Finding the pressure that gives Ni (bcc) a target Fermi velocity

For Ni (bcc), the pressure is varied until the Fermi velocity comes to 3.00 ×10⁵ m/s within 0.01 ×10⁵ m/s. Runs use Quantum ESPRESSO 7.5 with LDA. Only the settings 0, 2.5, 5 and 10 GPa are available for runs.

Run 1 at 2.5 GPa: 2.97 ×10⁵ m/s. This is too low, and one run does not show which way to go, so a second run is made at 5 GPa. It gives 3.01 ×10⁵ m/s. That is close enough to 3.00 ×10⁵ m/s, and no further runs are made.